We search for the strain along [010] under uniaxial stress at which the band gap of Si3SnO8 (C2/m) reaches 3.459 eV within 0.020 eV, using PBEsol+D3(BJ) calculations in SIESTA. The geometries stem from an earlier relaxation at the PBEsol level. The available settings are limited to -3, -2, -1 and 0 %.

The first run, at 0 %, gives 3.144 eV. Since the first run starts from the edge of the range and gives too low a value, the search can only move one way. The run with −1 % follows and gives 3.249 eV. A straight line through the last two runs reaches the target at about −3.0 %. The nearest available setting is −3 %, which gives 3.462 eV. The result meets the target of 3.459 eV within the tolerance, so the search stops after three runs.